**Tuning the in-plane stress of Al2Cu2SbPCl2 (C2) by biaxial strain in the (100) plane**

To establish the biaxial strain in the (100) plane at which the in-plane stress of Al2Cu2SbPCl2 (C2) equaled 1.175 GPa to within 0.100 GPa, a series of PBE calculations was run in VASP. Only the settings -1.6, -0.8, +0.8 and +1.6 % were available for the calculations.

The first run, at +0.8 %, gave 0.631 GPa.

The next step followed from the fact that more stretching needs more tensile stress. Given that the value so far was too low, +1.6 % was evaluated and produced 1.244 GPa.

The result was accordingly accepted as matching the target of 1.175 GPa, and the search was stopped.